Search over biaxial strain in the (001) plane for a target volume per atom in ZrTiGe2 (Pmma)

For ZrTiGe2 (Pmma), the biaxial strain in the (001) plane is adjusted until the volume per atom comes to 18.345 Å³, within 0.030 Å³. The volume per atom is calculated with PBE in SIESTA. Runs are available only at -2, -1, 0, +1 and +2 %.

The search starts at 0 %. The result is 18.120 Å³.
So far the result is too low. Because stretching a crystal usually gives it more volume, the search moved to +2 %. That run gave 18.324 Å³.
The target of 18.345 Å³ is reached within the tolerance. The search ends here after two runs.